For NaTi2BiO6 (C2/m), we look for the biaxial strain in the (100) plane that brings the mean nearest-neighbour distance to 1.9524 Å, within 0.0010 Å. Each setting is calculated with PBE, using VASP 6.6.1. Only the following settings can be run: -2, -1, 0, +1 and +2 %.

We start at +2 % and obtain 1.9648 Å. So far the result is too high. From physics we know that stretching a crystal usually moves its atoms apart. Following that, the next run is at +1 %, which gives 1.9589 Å. The linear estimate from the last two runs is about −0.1 %. The nearest setting that can be used is 0 %. It gives 1.9530 Å. With this, the target 1.9524 Å is met within the tolerance. The search is complete.